We want to find the biaxial strain in the (0001) plane at which ZrTiS4 (P-3m1) has a strain normal to the plane of −0.483 %, give or take 0.080 %. To get there, we run PBE+D3(BJ) in GPAW. The runs are limited to -2.4, -1.2, +1.2 and +2.4 %, with nothing in between.

First try: −2.4 %, which gives 0.692 %. We know that a crystal that is stretched in a plane usually gets thinner across it. With the current value too high, the sensible next step is +1.2 %, and that gives −0.445 %. So we're within the tolerance, and that ends the search.